### ScGaS3 (P3m1): determination of the pressure required for a specified lattice parameter c

We require the pressure that brings the lattice parameter c of ScGaS3 (P3m1) to 8.7889 Å (tolerance 0.0080 Å). Runs were made with GPAW at the PBE+D3(BJ) level. Only the settings 0, 0.5, 1 and 1.5 GPa are available for calculation.

A first calculation at 0 GPa yields 8.8948 Å.

The result stands too high, and pressure usually shortens the lattice parameters. On that basis 1 GPa is chosen next and gives 8.7851 Å.

That lies within tolerance, and no further runs are needed.